### Screening crystals that contain lithium by band gap

Among 11 crystals that contain lithium, I look for one with a band gap of 0.95 eV, allowing 0.10 eV either way. Each candidate is calculated separately with PBEsol in SIESTA.

For each candidate, the formation energy is known from earlier calculations and is given here.

| candidate | structure | formation energy (eV/atom) |
|---|---|---|
| Li2NiCuO4 | I-4m2 | -1.27 |
| Li4NiPdAs4 | C2/m | -0.44 |
| Li2NbSbO6 | R-3 | -2.12 |
| LiInTeSe | P3m1 | -0.68 |
| Li2GaPTe | P4/mmm | -0.48 |
| NaLi5S3 | Imm2 | -1.37 |
| Li2AlGaTe4 | Pc | -0.62 |
| Li4Sn2SO5 | Cm | -1.72 |
| Li2S3 | Cmc2_1 | -0.79 |
| LiLaAg4Ge4 | P4mm | -0.16 |
| NaLi2F3 | I4/mmm | -2.95 |

I choose the next candidate using a trend from earlier results: in crystals that contain lithium, a higher formation energy mostly comes with a smaller band gap.

For Li4NiPdAs4, the first crystal I calculate, the result is 0.00 eV.

Too low, so the next candidate should have a lower formation energy. I pick Li2S3, with -0.79 eV/atom, which gives 1.39 eV.

The linear estimate from the last two results is a formation energy of about -0.68 eV/atom. Among the remaining crystals, LiInTeSe with -0.68 eV/atom is nearest, and its result is 0.25 eV.

My three runs did not turn up the crystal I was after. Judging by the results and by the rule that steered the search, its formation energy ought to lie between -0.79 eV/atom and -0.68 eV/atom. I have no untried candidate there, so I stop. The best I found was Li2S3, at 1.39 eV.